# Adjustment of strain along [110] under uniaxial stress to reach the required minimum direct gap of Sr3Hf2O7 (I4/mmm)

The task was to find the strain along [110] under uniaxial stress at which the minimum direct gap of Sr3Hf2O7 (I4/mmm) reached 3.800 eV, within 0.004 eV. This was determined with PBEsol calculations in VASP. The available runs covered -2, -1, 0, +1 and +2 %, and nothing in between or beyond.

At +2 %, the initial run yielded 3.705 eV. Since the first run was already at the limit of the range and gave too low a value, the remaining settings all lay in one direction. +1 % was selected next. Result: 3.747 eV. A straight line through the last two runs reached the target at about -0.3 %. The nearest available setting was 0 %, which gave 3.779 eV. By linear estimate from the two latest runs, the target lay near -0.7 %. The next run used -1 % and gave 3.800 eV. That value lay within the tolerance, and the search was closed.